At which biaxial strain in the (0001) plane does the volume per atom of Re3MoTe4S4 (R3m) reach 21.3 Å³, within 0.1 Å³? Calculations with PBE in GPAW answer this. The runs are limited to -3, -1.5, 0, +1.5 and +3 %.

The search begins with a run at 0 %, which gives 22.0 Å³. The value so far is too high. We know that stretching a crystal usually gives it more volume. This points to −3 % as the next setting. It gives 21.3 Å³. The result lies within the tolerance. No further runs are needed.